Let us find the share of N replaced by P at which BN (wurtzite) reaches a density of 3.381 g/cm³, to within 0.030 g/cm³. We try settings one at a time, calculating each with SIESTA at the LDA level. Keep in mind that results can be obtained for 0, 25, 50, 75 and 100 % only, so those are the settings we can check.

Run one is at 50 % and yields 3.249 g/cm³. That is too low. From one run we cannot tell which way to go, so we try 75 % next. It gives 3.107 g/cm³. The last two runs define a straight line that meets the target at around 27 %. At 25 %, the closest setting, we get 3.368 g/cm³. The result falls within the tolerance, so the search is finished after three runs.

All of the runs so far are collected in the following table, listed in the order they were made.

```
share replaced (%),density (g/cm³)
50,3.249
75,3.107
25,3.368
```